Among 10 crystals that contain hafnium, the aim is to find one with a maximum zone-centre phonon frequency without LO shift of 625.4 cm⁻¹, within 10.0 cm⁻¹, by calculating the maximum zone-centre phonon frequency without LO shift with PET-OMat-S in UPET 0.3.1 for one candidate after another.

Values of the mean nearest-neighbour distance for all candidates are available from earlier calculations and appear below.

```
candidate       structure  mean nearest-neighbour distance (Å)
HfCdN2           I4_1/amd                                 2.22
HfPdO3                R-3                                 2.09
Zr3HfTi2N6             Cm                                 2.20
HfAlPd       half-Heusler                                 2.68
Hf3Ni4Si               Pm                                 2.51
Hf2TaC3              Immm                                 2.28
Hf3Co3SiGe2           P-6                                 2.52
HfNb3N4              R-3m                                 2.23
NaHf2SbO6           I-42m                                 2.16
Hf5Al2C3             R-3m                                 2.41
```

The choice is guided by earlier results for crystals that contain hafnium: in these, a larger mean nearest-neighbour distance mostly comes with a lower maximum zone-centre phonon frequency without LO shift. First comes HfAlPd, with a maximum zone-centre phonon frequency without LO shift of 225.0 cm⁻¹. The value falls short, so the choice falls on a smaller mean nearest-neighbour distance: HfNb3N4 (2.23 Å) yields 520.7 cm⁻¹. Since the result is too low, the next candidate has a smaller mean nearest-neighbour distance. This is HfPdO3, at 2.09 Å, and it gives 626.7 cm⁻¹. Since this is within the tolerance of the target value, this crystal is the one that was looked for, found after three runs.